Search over share of Li replaced by Na for a target maximum zone-centre vibration frequency in Li3Sb (Fm-3m)

This search fixes the share of Li replaced by Na for which Li3Sb (Fm-3m) reaches a maximum zone-centre vibration frequency of 363 cm⁻¹, give or take 10 cm⁻¹. Calculations: PBEsol, VASP 6.6.1. We can run the calculations only at 0, 33.3, 66.7, 83.3 and 100 %.

The run at 100 % gives 189 cm⁻¹. At the extreme setting tried first, the value is too low, so only one direction is open. The next run takes 83.3 % and returns 207 cm⁻¹. The trend is right but the step too small. We push on to 66.7 % and obtain 218 cm⁻¹.

We continue in the same direction, to 0 %, since the last step falls short. Result: 395 cm⁻¹. We narrow in between 0 % and 66.7 % with a run at 33.3 %, which yields 358 cm⁻¹. This is within the tolerance, so the search stops here.